### Tuning the mean nearest-neighbour distance of InB2SbN2 (P3m1) by pressure

The aim is to find the pressure at which the mean nearest-neighbour distance of InB2SbN2 (P3m1) reaches 1.8667 Å, within 0.0007 Å. This is determined by calculations with rev-vdW-DF2 in VASP. Results may be obtained at 0, 1.5, 3 and 6 GPa, but not at intermediate or other settings.

Starting at 0 GPa, the calculation gives 1.8818 Å. At this stage the result was too high. It is known that pressure usually brings the atoms closer together. Accordingly, the search moved to 1.5 GPa, where the calculated value was 1.8781 Å. A linear estimate from the last two runs places the target near 6.1 GPa. The closest available setting is 6 GPa, which gives 1.8670 Å. The target of 1.8667 Å is reached at 6 GPa, with a value of 1.8670 Å. This completes the search after three runs.